### Determination of the biaxial strain in the (001) plane at which ZrHf2TiO8 (P2) attains a specified mean nearest-neighbour distance

Calculations with PBEsol, carried out in VASP 6.6.1, were used to determine the biaxial strain in the (001) plane at which the mean nearest-neighbour distance of ZrHf2TiO8 (P2) equals 1.983 Å within 0.003 Å. The search is restricted to the computed settings, namely -2, -1, 0, +1 and +2 %.

Starting at −1 %, the value obtained is 1.988 Å.

As stretching a crystal usually moves its atoms apart, and the value obtained so far was too high, the search continued with −2 %. The result was 1.975 Å. No setting meets the tolerance. The target of 1.983 Å lies between the results for the neighbouring settings −2 % and −1 %, but neither is close enough. The closer of the two is −1 %, with 1.988 Å. A straight line between the two results reaches the target at about −1.4 %.